**Screening of crystals that contain selenium for a target longitudinal speed of sound**

The search covers 14 crystals that contain selenium, with the aim of finding a longitudinal speed of sound of 3.0 km/s (tolerance 0.1 km/s). Candidates were calculated one after another with PET-MAD-S 1.6 in UPET.

Values of the mean nearest-neighbour distance from earlier calculations are collected below for all candidates.

| candidate | structure | mean nearest-neighbour distance (Å) |
|---|---|---|
| ZnCdSe2 | P-4m2 | 2.515 |
| AlGaAg2Se4 | I-4 | 2.467 |
| GaCuSeS | P-4 | 2.333 |
| CdAg2SiSe4 | I-4 | 2.431 |
| Pb6TeSe2S3 | C2/m | 2.934 |
| Li3TlTe2Se | P4/mmm | 2.872 |
| Mg3CdTeSeS2 | Pmm2 | 2.538 |
| ZnCd5TeSe5 | Cm | 2.605 |
| W2MoSe9 | Cmmm | 2.446 |
| Zn4TeSe2S | Pmm2 | 2.426 |
| Pt2Te2SeS | Pm | 2.551 |
| Ge2SnTe2Se | P3m1 | 2.829 |
| Mg3Zn3Se2S4 | R3 | 2.388 |
| Zn3CdHgPbSe6 | Cm | 2.533 |

The choice of candidates relied on earlier results for crystals that contain selenium, in which the longitudinal speed of sound is mostly lower where the mean nearest-neighbour distance is larger.

1. The first candidate is Zn4TeSe2S, with a longitudinal speed of sound of 4.4 km/s.
2. The result is too high. The next candidate, Ge2SnTe2Se, has a larger mean nearest-neighbour distance (2.829 Å) and gives 3.1 km/s.

The result matches the target of 3.0 km/s within the tolerance, so this is the crystal sought.